Choosing the strain along [001] under uniaxial stress that gives Mn2Al6Cu3Re (C2/m) a target density

This search seeks the strain along [001] under uniaxial stress for which the density of Mn2Al6Cu3Re (C2/m) equals 6.530 g/cm³ within 0.005 g/cm³. All runs are PBE calculations in VASP 6.6.1. Only the settings 0, +1.5, +3 and +4.5 % are available for calculation.

The search starts at +3 %, which gives 6.561 g/cm³. The search has so far given a value that is too high. We used the fact that stretching a crystal usually lowers its density to choose the next setting. That setting is +4.5 %. The result is 6.527 g/cm³. This result matches the target of 6.530 g/cm³ within the tolerance. The search ends here, after two runs. Interpolation between the runs puts exactly 6.530 g/cm³ at about +4.37 %.